At what thickness of a film with (110) faces would the surface energy of Si2GeC (Pmc2_1) reach 0.91 J/m², within 0.01 J/m²? Calculations with PET-MAD-S 1.6 in UPET 0.3.1 were used to find out. Only a fixed set of settings was available for the simulations: 6, 9, 12 and 15.1 Å.

Starting at 15.1 Å, the calculation returned 0.88 J/m². The first run had used the setting at one end of the range, and its value came out too low. That left only settings on one side, so the next run used 12 Å, which gave 0.91 J/m². At 12 Å, with 0.91 J/m², the target of 0.91 J/m² was met. The search took two runs.